## CaTe (rock salt): lattice parameter a against share of Ca replaced by Pb

At which share of Ca replaced by Pb does CaTe (rock salt) have a lattice parameter a of 6.296 Å, within 0.007 Å? To be answered by PBEsol calculations in VASP. Runs are available only at 0, 25, 50, 75 and 100 %.

The first calculation, at 25 %, gives 6.353 Å. Value too high. Probe at 0 % to find the direction: 6.300 Å. That meets the tolerance. No further runs needed.